Which of 8 films with (11-20) faces has a surface energy of 0.29 J/m², within 0.05 J/m²? We calculate the surface energy with SevenNet-l3i5+D3(BJ) in SevenNet, one candidate at a time.

For each candidate, the mean nearest-neighbour distance is available from earlier calculations:

| candidate | crystal structure | film | mean nearest-neighbour distance (Å) |
|---|---|---|---|
| GaInAsP(11-20) | R3m | 4.1 Å | 2.4030 |
| ZnGeN2(11-20) | R3m | 4.8 Å | 1.8394 |
| CdS(11-20) | wurtzite | 4.2 Å | 2.4731 |
| GaP(11-20) | wurtzite | 7.6 Å | 2.3306 |
| GdY2N3(11-20) | P-3m1 | 3.4 Å | 2.1733 |
| Al2In3As3P2(11-20) | R3m | 4.1 Å | 2.4591 |
| GaInS3(11-20) | R3c | 12.7 Å | 2.3062 |
| BeCdHgTe3(11-20) | P3m1 | 8.9 Å | 2.5968 |

Earlier results for films with (11-20) faces show that those with a larger mean nearest-neighbour distance mostly have a lower surface energy, and we use this to guide the choice. GaP(11-20) is the first candidate. Its result is 0.91 J/m². The value is too high. BeCdHgTe3(11-20), whose mean nearest-neighbour distance is larger at 2.5968 Å, comes next and gives 0.26 J/m². This matches the target of 0.29 J/m² within the tolerance, so this crystal is the one we were looking for, found after two runs.